PBEsol calculations in VASP 6.6.1, one candidate at a time, are used to find which of 10 crystals that contain tellurium has a c-axis lattice thermal conductivity at 300 K of 7.6 W/(m K) to within 0.2 W/(m K). Earlier calculations give the transverse speed of sound of each candidate:

| candidate | structure | transverse speed of sound (km/s) |
|---|---|---|
| Cd2TeS | R3m | 1.661 |
| KLiCdTe2 | I-4m2 | 1.347 |
| ZnCdTe2 | P-4m2 | 1.764 |
| Zn3Te2S | P3m1 | 2.184 |
| MgTe | R3m | 1.734 |
| Mg2Zn2CdTe5 | I-4m2 | 1.789 |
| Cd3Te2Se | I-4m2 | 1.574 |
| TeO3 | R-3c | 4.013 |
| Cd3Te2S | P3m1 | 1.618 |
| Zn3TeS2 | P3m1 | 2.465 |

In earlier results for crystals that contain tellurium, transverse speed of sound and c-axis lattice thermal conductivity at 300 K mostly rise together: a higher transverse speed of sound goes with a higher c-axis lattice thermal conductivity at 300 K. The next candidate is chosen on that basis.

1. The search starts at Cd3Te2Se, which gives a c-axis lattice thermal conductivity at 300 K of 3.6 W/(m K).
2. To bring the value up, MgTe is chosen for its higher transverse speed of sound (1.734 km/s). Result: 7.7 W/(m K).

This crystal matches the target within the tolerance, which ends the search after two runs.